Which strain along [001] under uniaxial stress gives LiCu2P2 (I4/mmm) a mean nearest-neighbour distance of 2.4098 Å, within 0.0008 Å? Runs with PBE in GPAW 26.7.0 settle this. Only -1.2, 0, +1.2 and +2.4 % may be used as settings for the runs.

We start at 0 % and obtain 2.3990 Å.
The current result is too low. Given that stretching a crystal usually moves its atoms apart, +2.4 % is the sensible next choice, and it yields 2.4097 Å.
That lies within the tolerance, and the search is complete after two runs.